## Setting the strain normal to the plane of Fe3Ni (C2/m) through the biaxial strain in the (001) plane

Here is the question. At which biaxial strain in the (001) plane does the strain normal to the plane of Fe3Ni (C2/m) reach 1.387 %, within 0.200 %? We answer it with SevenNet-0 calculations in SevenNet 0.13.0. Nothing between the listed points is computed. The available settings are -1.6, -0.8, +0.8 and +1.6 %.

First try: +0.8 %. That gives -1.075 %. Right now we are too low. From physics, a crystal that is stretched in a plane usually gets thinner across it. So the next run should use -0.8 %. That run gives 1.247 %. This is close enough to 1.387 %. We are done, after two runs.